Among 8 crystals of space group C2/c that contain oxygen, one with a mean nearest-neighbour distance of 1.4915 Å, within 0.0200 Å, is sought. The mean nearest-neighbour distance is obtained with PET-OMAD-S in UPET, one candidate per run. Known values of mean atomic mass for all candidates are listed here.

| candidate | mean atomic mass (u) |
|---|---|
| NaBiO2 | 66.0 |
| Al2O3 | 20.4 |
| Li2CO3 | 12.3 |
| LaB3O6 | 26.7 |
| InCuW2O8 | 56.2 |
| In2O3 | 55.5 |
| ScCuW2O8 | 50.3 |
| Ga2O3 | 37.5 |

Earlier results for crystals of space group C2/c that contain oxygen show that those with a higher mean atomic mass mostly have a larger mean nearest-neighbour distance. This guides the choice of the next candidate.

NaBiO2 is calculated first and gives 2.2008 Å.

Above target. Next is Li2CO3, chosen for its lower mean atomic mass (12.3 u), with the result 1.4884 Å.

With this result the target of 1.4915 Å is met, and the search stops after two runs.